Among 12 crystals of space group Pmmm, which one reaches a net spin moment per atom of 1.06 μB within 0.03 μB? PBEsol+SOC calculations in VASP 6.6.1 test one candidate at a time. All structures come from an earlier relaxation with PBEsol.

The table gives the density of states near the Fermi level of the candidates, known from earlier calculations.

| candidate | DOS within 0.2 eV of the Fermi level (states/eV per atom) |
|---|---|
| CoPdPtRu | 1.5 |
| MnAlNiIr | 0.5 |
| MnAlNiRh | 0.4 |
| MnGaNiRh | 0.4 |
| AlFeNiIr | 0.9 |
| MnZnNiRh | 0.5 |
| CoCuPdPt | 1.3 |
| Mn2PdPt | 0.5 |
| FeCoPdPt | 0.7 |
| FeCoNiPt | 0.7 |
| Co3Ni2IrRu2 | 1.2 |
| AlCoNiIr | 1.2 |

The search is guided by a trend seen in earlier results for crystals of space group Pmmm: where the density of states near the Fermi level is higher, the net spin moment per atom is mostly smaller.

The search starts with MnAlNiRh, which gives 1.10 μB. Too high, so the search moves to a higher density of states near the Fermi level. The choice is MnAlNiIr, with 0.5 states/eV per atom, which gives 1.08 μB. MnAlNiIr meets the target with 1.08 μB, after two runs.